# Screening crystals that contain selenium by maximum zone-centre phonon frequency without LO shift

Here the question is which of 11 crystals that contain selenium reaches a maximum zone-centre phonon frequency without LO shift of 510.33 cm⁻¹, within 10.00 cm⁻¹. We answer it by calculating one candidate after another with r2SCAN in the unnamed plane-wave code.

Previous calculations fix the volume per atom of every candidate. The table below gathers these results.

```
candidate           volume per atom (Å³)
CdSe (NiAs type)                    23.3
Hg5Te4Se (R3m)                      34.3
Li2ZnSiSe2S2 (C2)                   20.7
Cu2AgAsSe4 (I-42m)                  22.8
InCuSe2 (P-4m2)                     24.6
TlCu2BSe4 (I-4)                     21.1
Sr6SeCN2 (P4/mmm)                   25.2
Ge2Bi2Te4Se (Cm)                    32.7
Cd4Te2SeS (P3m1)                    31.0
CdSe (P4_2/mnm)                     30.3
CdSeO4 (Cmcm)                       14.3
```

Earlier results indicate that, within crystals that contain selenium, the maximum zone-centre phonon frequency without LO shift is mostly lower where the volume per atom is larger. This trend guides the selection. The first candidate is Cd4Te2SeS, and its maximum zone-centre phonon frequency without LO shift is 268.28 cm⁻¹. Since the value is too low, the search moves to Sr6SeCN2, whose volume per atom is smaller at 25.2 Å³. Its result is 470.51 cm⁻¹. A straight line through the last two results puts the target at a volume per atom of about 24.1 Å³. Of the candidates left, InCuSe2 comes nearest with 24.6 Å³, and it gives 207.95 cm⁻¹. The result for InCuSe2 runs against the rule of thumb and moves away from the target. Since the volume per atom is not the whole story, the search carries on. To raise the result, the next candidate is CdSeO4, whose volume per atom of 14.3 Å³ is smaller. It gives 933.39 cm⁻¹. The linear estimate from the two latest results points to a volume per atom near 20.3 Å³. The closest remaining candidate is Li2ZnSiSe2S2, at 20.7 Å³, which yields 511.75 cm⁻¹. The search therefore ends with this crystal, after five runs.